Calculations with rigid-ion Morse in LAMMPS were used to find the share of Ti replaced by Sn at which BaSr2Ti3O9 (P-3m1) has a Debye temperature of 561 K, within 4 K. No setting other than 0, 33.3, 66.7 and 100 % is accessible to the calculations.

The first run, at 66.7 %, gave 534 K. Since one run alone gives no direction and the value was too low, a second run followed at 100 %. It yielded 517 K. From the last two runs, a linear estimate puts the target at about 14 %. The run at the nearest setting, 0 %, yielded 594 K. The last two runs define a straight line that meets the target at roughly 43 %. The nearest setting we could use was 33.3 %, and it gave 561 K. This meets the tolerance. In total, the search required four runs.